Worked example: a target maximum zone-centre phonon frequency without LO shift among crystals that contain tantalum

Task: search 10 crystals that contain tantalum for a maximum zone-centre phonon frequency without LO shift of 186.69 cm⁻¹ within 20.00 cm⁻¹, running PBEsol in the unnamed code for one candidate at a time. From earlier calculations, the candidates have the following values of mean nearest-neighbour distance.

```
candidate	structure	mean nearest-neighbour distance (Å)
Ta2VCN2	Pm	2.05
TaIr5	C2/m	2.72
Ta3NbN2	P3m1	2.15
Ta3Mo2	R-3m	2.74
Ta2WCN2	P3m1	2.19
Y2TaAs3O	Immm	2.45
Ta5Nb	P2/m	2.83
TaW2	I4/mmm	2.74
KNaTa2O6	P4/mmm	2.14
Ta2AlW	P4_2/mmc	2.61
```

Earlier results for crystals that contain tantalum show that a larger mean nearest-neighbour distance mostly goes with a lower maximum zone-centre phonon frequency without LO shift. This guides the choice. The search begins with Ta3Mo2, giving 236.36 cm⁻¹. This is too high, so a crystal with a larger mean nearest-neighbour distance comes next: Ta5Nb, with a mean nearest-neighbour distance of 2.83 Å. It gives 173.85 cm⁻¹. This crystal meets the tolerance and ends the search.